The task is to find the biaxial strain in the (0001) plane that brings the band gap of MoS2 (R3m) to 0.868 eV, within 0.004 eV, with r2SCAN calculations in Quantum ESPRESSO. Before these calculations, the structures were relaxed with PBE+D3(BJ). No settings other than -1, -0.5, 0, +0.5 and +1 % were accessible to the calculations.

A first calculation at 0 % gives 0.881 eV. With the value too high and only one run so far, a second run at -1 % is needed. It yields 0.915 eV. A linear estimate from the last two runs puts the target near +0.38 %. The closest setting available is +0.5 %, which gives 0.867 eV. This is close enough to the target, and three runs suffice.